Calculations with HSE06+D3(BJ)-ATM in the unnamed plane-wave code are used to determine the thickness of a film with (110) faces at which AgGaS2 (I-42d) has a band gap of 2.94 eV, to within 0.04 eV. The structures used here had previously been relaxed with PBE. Calculations are available only at the following settings: 4.1, 6.1, 8.2 and 10.2 Å.

A first calculation at 8.2 Å gives a value of 2.72 eV. The value lies below the target. Since one run alone cannot show the direction, we try 10.2 Å next and obtain 2.65 eV. The direction of that step was wrong. Trying 4.1 Å on the other side instead, the result is 3.52 eV. The target lies between the results at 4.1 Å and 8.2 Å, so the next run is at 6.1 Å, between the two. It gives 2.95 eV. The value falls within the tolerance, and the search stops here, having used four runs.